**Finding the pressure that gives Th2P2SeS (P2_1/m) its target lattice parameter a**

We look for the pressure that gives Th2P2SeS (P2_1/m) a lattice parameter a of 8.070 Å, to within 0.006 Å, using r2SCAN in the unnamed code. The only settings we can calculate are 0, 1, 2, 3 and 4 GPa.

At 1 GPa the calculation returns 8.099 Å.

We know that pressure usually shortens the lattice parameters. With the value too high, the next setting is 2 GPa, and it returns 8.069 Å.

That is within the tolerance. The search takes two runs in total.